Objective: a strain normal to the plane of 0.637 % ± 0.090 % for Na5NiSO2 (P4/mmm), reached by adjusting the biaxial strain in the (100) plane. Method: PBEsol, run in VASP. Calculations are restricted to the settings -2, -1, +1 and +2 %.

The initial calculation is made at −1 % and returns 0.439 %.

Status: the value is too low. It is known that a crystal that is stretched in a plane usually gets thinner across it. Setting −2 % lies on the side this indicates, and its result is 0.892 %.

The search stops here without a result inside the tolerance. The target, 0.637 %, falls between the values from the neighbouring settings −2 % and −1 %. Setting −1 % gives the closest value, 0.439 %. By linear interpolation, the target would be reached at about −1.4 %.